The search covers 12 crystals of two elements, looking for a minimum direct gap of 2.777 eV with a tolerance of 0.200 eV. Each candidate is calculated separately with HSE06 in the unnamed plane-wave code. The crystal structures had been relaxed beforehand with r2SCAN+rVV10. The search can draw on the mean atomic mass, which is known for every candidate:

```
candidate  structure  mean atomic mass (u)
SnS             Cmcm                 75.38
SnS2            R-3m                 60.94
Ga2Se3          Pnma                 75.27
CO2             Pa-3                 14.67
ZnS        rock salt                 48.72
As2Se3          Pnma                 77.35
PbO           P6_3mc                111.60
WTe2             R3m                146.35
BN             P-6m2                 12.41
WTe2        P6_3/mmc                146.35
BN          P6_3/mmc                 12.41
Sb2Se3          Pnma                 96.09
```

Within crystals of two elements, those with a higher mean atomic mass have mostly shown a smaller minimum direct gap in earlier results, and the selection follows this rule.

The search opens with SnS, at 1.107 eV. This is too low, so a crystal with a lower mean atomic mass is next: ZnS, with 48.72 u. It gives 3.501 eV. Joining the last two points by a straight line gives about 56.78 u as the mean atomic mass for the target. Among those left, SnS2 at 60.94 u is nearest, with a result of 2.634 eV. This crystal is the one sought, which ends the search after three runs.